Task: find which of 13 crystals of space group C2/c had a formation energy of -0.5293 eV/atom, within 0.0900 eV/atom. The formation energy was calculated with MACE-MPA-0 in MACE 0.3.16, one candidate at a time.

Known from previous calculations, the volume per atom of the candidates was as follows.

| candidate | volume per atom (Å³) |
|---|---|
| CdSi2SnO6 | 13.3 |
| MgRuO3 | 11.8 |
| CsBiO2 | 26.3 |
| Pb3Te2Se | 33.7 |
| Hf2N2O | 12.6 |
| CaAg2O2 | 18.9 |
| Ag2PbO2 | 18.8 |
| AlCo2Cu | 11.6 |
| Mg2ZnO3 | 9.8 |
| MgH2SeO5 | 11.3 |
| Li2TaNbO6 | 12.6 |
| ScTaO4 | 11.4 |
| CsGaS2 | 33.1 |

Guide for the choice: in earlier results for crystals of space group C2/c, those with a larger volume per atom mostly also had a higher formation energy.

A first calculation on Hf2N2O gave a formation energy of -2.2905 eV/atom.

To bring the value up toward the target, a larger volume per atom was tried: CsGaS2, at 33.1 Å³, which gave -1.0765 eV/atom.

Below target, so the search went to Pb3Te2Se, whose volume per atom of 33.7 Å³ is larger. Result: -0.4687 eV/atom.

The value fell within the tolerance, so the search ended with this crystal.